The question for NaSrP (P-62m) is at which biaxial strain in the (0001) plane its strain normal to the plane reaches -0.220 %, within 0.050 %. We answer it with PBE calculations in VASP. We cannot choose the setting freely, because runs are possible only at -1, -0.5, +0.5 and +1 %.

A first calculation at -0.5 % yields 0.235 %.
As a crystal that is stretched in a plane usually gets thinner across it, and the present value is too high, the search moves towards +1 %. With this setting we obtain -0.454 %.
A linear estimate based on the last two runs places the target at roughly +0.49 %. At +0.5 %, the closest setting we can use, the result is -0.230 %.
Since this lies within the tolerance, no further runs are needed. In total the search took three runs.